Among 13 crystals of the WC type, one with a density of 8.858 g/cm³ within 0.500 g/cm³ is sought. Candidates are calculated one after the other with rev-vdW-DF2 using CP2K. Each candidate is listed below together with its mean atomic mass, which is already known.

| candidate | mean atomic mass (u) |
|---|---|
| InN | 64 |
| TaN | 97 |
| NbN | 53 |
| PtRu | 148 |
| NbS | 62 |
| RuMo | 99 |
| WN | 99 |
| NbSe | 86 |
| MoN | 55 |
| SiC | 20 |
| TiTa | 114 |
| ScN | 29 |
| WC | 98 |

As earlier results for crystals of the WC type show, those with a higher mean atomic mass mostly have a higher density as well, and this relationship informs the order in which candidates are examined. The calculation for TaN, taken first, gives 15.061 g/cm³. Since the result exceeds the target, the next candidate is chosen with a lower mean atomic mass. This is NbN, with a mean atomic mass of 53 u, and its calculation yields 8.091 g/cm³. Drawing a straight line through the two most recent results, the target corresponds to a mean atomic mass of roughly 58 u. Among the candidates left, MoN, with 55 u, lies closest, and its calculation gives 8.934 g/cm³. This crystal is therefore the one that was sought, and the search ends after three runs.